Task: tune the biaxial strain in the (0001) plane until AlBSb2 (R3m) has an in-plane stress of -0.702 GPa, within 0.100 GPa. All runs are r2SCAN in the unnamed code. The available settings are limited to -1, -0.5, +0.5 and +1 %, and the answer must be sought among these.

First run at +1 %: 1.396 GPa.
-0.5 % is the next setting to try, since the current value is too high and more stretching needs more tensile stress. It comes out at -0.723 GPa.
That is within the tolerance, so the search stops here after two runs.